Target: a Grüneisen parameter of 2.010, within 0.030, among 12 crystals of the NiAs type. Each candidate is calculated in turn with PET-OMAD-S in UPET 0.3.1.

The candidates and their Debye temperature, taken from earlier calculations:

| candidate | elastic Debye temperature (K) |
|---|---|
| BaO | 258.7 |
| CoBi | 270.1 |
| PtPb | 144.4 |
| CoSb | 358.5 |
| TiAs | 391.7 |
| CdSe | 158.0 |
| NiAs | 323.1 |
| RhBi | 225.7 |
| VAs | 499.2 |
| CdS | 201.4 |
| AlRu | 372.1 |
| MoP | 560.6 |

Previous results for crystals of the NiAs type indicate that a higher Debye temperature mostly comes with a smaller Grüneisen parameter. Candidates were chosen with this in mind.

First candidate: RhBi. Result: 2.269.

Since the last value exceeds the target, a candidate with a higher Debye temperature is chosen. NiAs (323.1 K) gives 1.997.

This crystal is the one sought, and the search ends.